**A target Young's modulus among crystals that contain fluorine**

There are 13 crystals that contain fluorine to choose from. We want a Young's modulus of 161.72 GPa, with a tolerance of 5.00 GPa. VASP 6.6.1 computes one candidate at a time with r2SCAN. The table gives the volume per atom for each candidate. These values come from earlier calculations.

| candidate | structure | volume per atom (Å³) |
|---|---|---|
| HgF2 | fluorite | 14.341 |
| KF | rock salt | 18.782 |
| CoF2 | rutile | 11.519 |
| BaSiF6 | R-3m | 12.993 |
| CsGeI2F | P4/mmm | 33.666 |
| CaF2 | fluorite | 13.500 |
| CaF2 | Pnma | 12.336 |
| KCaF3 | cubic perovskite | 17.276 |
| BaTiF6 | R-3m | 14.258 |
| HfNF | half-Heusler | 11.171 |
| CaCdF4 | P4/mmm | 13.334 |
| CsF | rock salt | 27.188 |
| LiF | rock salt | 7.930 |

We limit the rule to crystals that contain fluorine. For these, earlier results show that a larger volume per atom mostly means a lower Young's modulus. The next candidate is chosen accordingly.

First candidate: CsGeI2F, with a Young's modulus of 38.39 GPa. The value is too low. We choose KCaF3, whose volume per atom is smaller, at 17.276 Å³. It returns 72.08 GPa. The result lies below the target. So we move to a smaller volume per atom. LiF, with 7.930 Å³, gives 164.49 GPa. The result meets 161.72 GPa. So this crystal is the answer.